Searching crystals that contain aluminium for a desired band gap

We searched 16 crystals that contain aluminium for a band gap of 1.139 eV (within 0.070 eV). The band gap of each candidate was computed in turn with WC in GPAW 26.7.0. The crystal structures had been relaxed with PBE before these calculations. We start from the mean atomic mass, known in advance for all candidates:

| candidate | mean atomic mass (u) |
|---|---|
| Sc2AlGaN4 (Cm) | 30.33 |
| Al5Cd (P2/m) | 41.22 |
| AlNi (C2/m) | 42.84 |
| AlInBiSb (R3m) | 118.14 |
| Al2GaP3 (Cmc2_1) | 36.10 |
| Al4Ga3As6P (Cm) | 56.97 |
| AlGaCu2O4 (P-3m1) | 35.97 |
| YAl2InN4 (Cm) | 39.21 |
| LuScAl2O6 (Pmma) | 36.99 |
| AlFe3 (Fm-3m) | 48.63 |
| Ca6AlAu (C2/m) | 58.05 |
| AlNiCuAg (F-43m) | 64.27 |
| AlIn2Sb3 (I-4m2) | 103.65 |
| AlGaIn6P8 (P1) | 64.59 |
| Al3Sb2As (P-4m2) | 66.56 |
| Al2GaIn3AsP5 (Cm) | 58.16 |

For crystals that contain aluminium, earlier results indicate that the band gap is mostly smaller where the mean atomic mass is higher. We rely on this when choosing candidates.

1. The search starts with YAl2InN4, which gives 1.694 eV.
2. Since the value is too high, the next candidate should have a higher mean atomic mass. We chose Al4Ga3As6P, with 56.97 u, and found 1.101 eV.

The result falls within the tolerance, so this is the crystal the search was after.